Among 11 crystals that contain selenium, one with a volume per atom of 24.405 Å³ within 0.200 Å³ is the goal. We compute the volume per atom candidate by candidate with PET-OMAD-S in UPET.

Each candidate's mean atomic mass is known in advance, as the following table shows.

<table>
<tr><th>candidate</th><th>structure</th><th>mean atomic mass (u)</th></tr>
<tr><td>GeSnTeSe</td><td>R3m</td><td>99.5</td></tr>
<tr><td>Na6AsPSe4S4</td><td>P1</td><td>43.0</td></tr>
<tr><td>Te4Se5</td><td>P1</td><td>100.6</td></tr>
<tr><td>Zn4Te2SeS</td><td>Amm2</td><td>78.5</td></tr>
<tr><td>TiSe2</td><td>P4_2/mnm</td><td>68.6</td></tr>
<tr><td>WSe3</td><td>P4/mbm</td><td>105.2</td></tr>
<tr><td>InAgSe2</td><td>I4/mcm</td><td>95.2</td></tr>
<tr><td>SnPbSe2</td><td>Pmm2</td><td>121.0</td></tr>
<tr><td>Sn3SeS2</td><td>P-3m1</td><td>83.2</td></tr>
<tr><td>SrCu2Se2</td><td>I4/mmm</td><td>74.5</td></tr>
<tr><td>Mg4Te2SeS</td><td>P4mm</td><td>57.9</td></tr>
</table>

The search draws on a trend among crystals that contain selenium: in earlier results, those with a higher mean atomic mass mostly show a larger volume per atom.

The first candidate is GeSnTeSe, and its volume per atom is 26.312 Å³. Too high, so we pick a crystal with a lower mean atomic mass. The choice is Sn3SeS2, at 83.2 u, which gives 24.470 Å³. With 24.470 Å³, Sn3SeS2 meets the target after two runs.